# Searching among crystals that contain zinc for a given longitudinal speed of sound

Among 15 crystals that contain zinc, we look for one whose longitudinal speed of sound is 5.03 km/s, to within 0.10 km/s. Each candidate is calculated in turn with SevenNet-0, using SevenNet.

What we know in advance is the mean atomic mass of each candidate, shown in the table below.

```
candidate            mean atomic mass (u)
Mg2Zn3O5 (R3m)                      32.47
HfZnO3 (R3c)                        58.37
Zn3Cd6HgTe8Se2 (C2)                112.50
ZnCd2TeSeS (Pmn2_1)                 88.14
ZnAl3FeNi3 (P4mm)                   47.28
Ti2ZnNiO6 (R3)                      31.58
BaZn (CsCl type)                   101.36
YZn (CsCl type)                     77.14
Zn3CdO4 (P-43m)                     46.57
Ca2ZnO3 (P-6m2)                     32.26
HfZn2SnO6 (R3)                      52.40
ZnCd2HgSe4 (P3m1)                  100.83
ZnCd4Te4Se (R3m)                   110.44
Mg2Zn3O5 (Cm)                       32.47
Zn4CdS5 (I-4m2)                     53.42
```

For crystals that contain zinc, previous results indicate that the mean atomic mass and the longitudinal speed of sound tend to move in opposite directions, those with a higher mean atomic mass mostly having a lower longitudinal speed of sound. We use this to pick candidates.

The search starts with ZnCd4Te4Se. Its longitudinal speed of sound is 3.01 km/s.

This is too low, so the next candidate should have a lower mean atomic mass: YZn, with a mean atomic mass of 77.14 u. It gives 3.97 km/s.

The two latest results, taken on a straight line, point to a mean atomic mass of roughly 40.37 u. We choose Zn3CdO4, whose mean atomic mass of 46.57 u is the nearest remaining, and obtain 5.33 km/s.

A straight line through the last two results puts the target at a mean atomic mass of about 53.31 u. Of the remaining candidates, Zn4CdS5 comes nearest, at 53.42 u, and it gives 4.99 km/s.

The result meets the target of 5.03 km/s within the tolerance, and this crystal is the one sought.